To find a crystal among 13 crystals of space group R3m with a maximum zone-centre phonon frequency without LO shift of 343 cm⁻¹ to within 20 cm⁻¹, sequential SevenNet-l3i5+D3(BJ) calculations were carried out in SevenNet 0.13.0.

For each candidate, the bulk modulus had been obtained in earlier calculations. These values are shown below.

| candidate | bulk modulus (GPa) |
|---|---|
| Si4GeC5 | 215.09 |
| In2CS | 76.28 |
| KYI2F2 | 30.08 |
| BiSb3S6 | 46.17 |
| Ga3In2N5 | 153.54 |
| Al2CS | 112.35 |
| MgScGaO4 | 156.46 |
| Li2AlGaGe2 | 70.30 |
| InBiPCl | 37.37 |
| ZnGaTlO4 | 147.56 |
| Zn4CdTe5 | 48.02 |
| BaSrSO | 57.23 |
| Ga2CS | 107.02 |

Earlier results for crystals of space group R3m showed that those with a higher bulk modulus mostly had a higher maximum zone-centre phonon frequency without LO shift. This trend guided the choice of candidates. For Ga3In2N5, calculated first, the maximum zone-centre phonon frequency without LO shift came out as 662 cm⁻¹. As the result was too high, Li2AlGaGe2 followed, with a lower bulk modulus of 70.30 GPa. It gave 348 cm⁻¹. The result met the target of 343 cm⁻¹ within the tolerance, and this crystal was taken as the one sought.